### Finding the pressure that gives Li2TaNbO6 (P4/m) a chosen density

The question here is at which pressure the density of Li2TaNbO6 (P4/m) reaches 5.59 g/cm³, within 0.01 g/cm³. We answer it with PBE calculations in SIESTA. The list of possible settings is short: 0, 2, 4, 6 and 8 GPa. Nothing outside that list can be run.

We begin at 0 GPa, which gives 5.52 g/cm³. The value so far is too low. We know that pressure raises the density, so the next setting should be on the side this points to. That is 2 GPa, and it gives 5.59 g/cm³. This result is close enough to the target of 5.59 g/cm³, which ends the search.